Tuning the lattice parameter a of MoN (WC type) through the share of Mo replaced by Ta

The lattice parameter a of MoN (WC type) is to be brought to 2.9539 Å, within 0.0040 Å, by choosing the share of Mo replaced by Ta. Calculations use PBE in SIESTA. Only the settings 0, 33.3, 66.7 and 100 % are available for calculation.

Starting at 66.7 %, the result is 2.9366 Å.

The value lies too low. To find which way to go, the next run is at 100 %, and it gives 2.9534 Å. The deviation from 2.9539 Å is within the tolerance. In total, the search took two runs.